Using SevenNet-0 in SevenNet, I looked for the biaxial strain in the (0001) plane at which the mean nearest-neighbour distance of LiNbS2 (P-6m2) equals 2.5057 Å to within 0.0004 Å. The settings available to me were limited to -1.5, -1, -0.5 and 0 %.

I started at 0 % and got 2.5086 Å. So far the value was too high. It is well established that stretching a crystal usually moves its atoms apart, so the next setting to try was -1 %, and it gave 2.5027 Å.

A straight line through the last two runs reaches the target at about -0.49 %. The nearest setting available is -0.5 %, and it gives 2.5055 Å. That result lies within the tolerance, so three runs were all it took.